We ask at which biaxial strain in the (001) plane the minimum optical phonon frequency of NaAlH4 (I4_1/a) reaches 109.27 cm⁻¹, within 1.00 cm⁻¹, and answer this with calculations using PBE in VASP. Only the settings -4.5, -3, -1.5 and 0 % enter the calculations, so the answer must come from among them.

A first run at -4.5 % returns 102.20 cm⁻¹.

The initial run, at the extreme setting, undershoots. Since nothing lies further out, the search continues inward with -1.5 %, which returns 116.89 cm⁻¹.

A straight line through the last two runs reaches the target at about -3.1 %. The nearest available setting is -3 %, and it gives 109.71 cm⁻¹.

With this result inside the tolerance, the search concludes.